This memo tracks a search: for MnPt (P4/mmm), what biaxial strain in the (110) plane brings the Fermi velocity to 4.937 ×10⁵ m/s within 0.004 ×10⁵ m/s? Each run uses PBEsol in FLEUR MaX-R8.1. We can run the calculations at -1, -0.5, 0, +0.5 and +1 % and at no other settings.

The first run, at +1 %, gives 4.956 ×10⁵ m/s. Too high at the very first setting, which was already at the edge of the range. So the search can only continue on one side, and +0.5 % is the next stop. It returns 4.938 ×10⁵ m/s. Good enough: it is inside the tolerance band around 4.937 ×10⁵ m/s, so no further runs are needed.